Target: a minimum optical phonon frequency of 70.2 cm⁻¹, within 5.0 cm⁻¹, among 10 crystals of space group Amm2. Candidates are run one by one with PBEsol in Quantum ESPRESSO 7.5. The table lists the bulk modulus of every candidate, taken from earlier calculations.

| candidate | bulk modulus (GPa) |
|---|---|
| ZrSi3C4 | 187.60 |
| HfSi3C4 | 190.52 |
| ZnSiO3 | 109.14 |
| MgZnCd2Se4 | 53.64 |
| GaIn3P4 | 69.74 |
| ZnBe3O4 | 177.69 |
| Mg4H7F | 55.19 |
| Al4As3P | 75.33 |
| AlGaB2N4 | 265.93 |
| TiSi3C4 | 203.30 |

Earlier results show a pattern for crystals of space group Amm2. Those with a higher bulk modulus mostly also have a higher minimum optical phonon frequency, which guides the next pick.

First: ZrSi3C4, with a minimum optical phonon frequency of 146.7 cm⁻¹. Too high, so next is Al4As3P, with its lower bulk modulus (75.33 GPa). It comes out at 70.9 cm⁻¹. The match to 70.2 cm⁻¹ identifies this crystal as the one sought. Two runs were made in all.